### Locating a target band gap among crystals that contain silver

One at a time, candidates from 11 crystals that contain silver are calculated with r2SCAN in the unnamed code until one shows a band gap of 2.525 eV, within 0.100 eV. For all candidates, the mean atomic mass is known beforehand. It is listed below.

```
candidate    structure  mean atomic mass (u)
LiNb2AgO6           R3                 39.66
YAgO2             R-3m                 57.19
LiCdAgSiS4         I-4                 47.94
Ag2Au3Sn          C2/m                154.23
Cs2CuAgO2         C2/m                 78.21
Ag2SeO4           Fddd                 51.24
CuAg2Sn          I-4m2                 99.50
TiAgPtRu         F-43m                112.97
BaAg2Ge2        I4/mmm                 99.67
La4Mg3InAg8      Pm-3m                100.40
CoAg2GeSe4      Pmn2_1                 82.90
```

Since earlier results for crystals that contain silver mostly pair a higher mean atomic mass with a smaller band gap, the candidates are chosen accordingly. The search starts with Ag2SeO4, which gives 0.910 eV. Too low a result calls for a lower mean atomic mass. The choice falls on LiNb2AgO6, whose mean atomic mass is 39.66 u, and it gives 2.575 eV. With this result the search is complete after two runs, and this crystal is the one sought.